Adjusting the thickness of a film with (001) faces to set the minimum direct gap of RbBr (rock salt)

The question here is at which thickness of a film with (001) faces the minimum direct gap of RbBr (rock salt) reaches 4.270 eV, within 0.005 eV. We answer it with PBEsol calculations in VASP. Only the settings 6.8, 10.2, 13.6 and 17 Å can be computed, and the search is restricted to these values.

At 6.8 Å, the first calculation gives 4.329 eV. Because the first run already sat at the end of the range and came out too high, every remaining setting lies on one side of it. We therefore continued with 10.2 Å and obtained 4.271 eV. With this result inside the tolerance, the search is complete. It took two runs in total.